### Adjusting the band gap of MgZnO2 (R3m) by biaxial strain in the (0001) plane

The biaxial strain in the (0001) plane is varied until the band gap of MgZnO2 (R3m) equals 1.744 eV to within 0.004 eV. Each run is a calculation with PBE in FLEUR. The geometries were taken from an earlier relaxation carried out with PBEsol. Runs can be carried out at -2.4, -1.2, 0, +1.2 and +2.4 % only.

The first run, at 0 %, gives 1.722 eV. Being below the target, this result calls for a second run to show the direction of change. At +1.2 %, the value is 1.695 eV.

A straight line through the last two runs reaches the target at about -1.0 %. The nearest available setting is -1.2 %, which gives 1.742 eV. The deviation from 1.744 eV is within the tolerance. The search is therefore complete after three runs.